## Search for a given maximum zone-centre phonon frequency without LO shift among crystals with the rutile structure that contain oxygen

The target is a maximum zone-centre phonon frequency without LO shift of 752 cm⁻¹, within 10 cm⁻¹, among 12 crystals with the rutile structure that contain oxygen. Each candidate is calculated in turn with r2SCAN, using VASP. The table lists the mean nearest-neighbour distance for each candidate, known from earlier calculations.

\begin{tabular}{lr}
\hline
candidate & mean nearest-neighbour distance (Å) \\
\hline
GeO2 & 1.881 \\
K2O & 2.654 \\
SiO2 & 1.762 \\
ZrO2 & 2.106 \\
TiO2 & 1.952 \\
SnO2 & 2.062 \\
HfO2 & 2.079 \\
IrO2 & 1.968 \\
MoO2 & 2.000 \\
TeO2 & 2.155 \\
VO2 & 1.913 \\
WO2 & 1.971 \\
\hline
\end{tabular}

Within crystals with the rutile structure that contain oxygen, earlier results link a larger mean nearest-neighbour distance to a lower maximum zone-centre phonon frequency without LO shift in most cases, which guides the choice of candidates.

A first calculation, for TeO2, yields 534 cm⁻¹. The value is below the target. A candidate with a smaller mean nearest-neighbour distance, GeO2 at 1.881 Å, gives 853 cm⁻¹. On a straight line through the previous two results, the target falls at a mean nearest-neighbour distance of about 1.968 Å. Next is IrO2 (1.968 Å), giving 753 cm⁻¹. This is the crystal the search was looking for, found after three runs.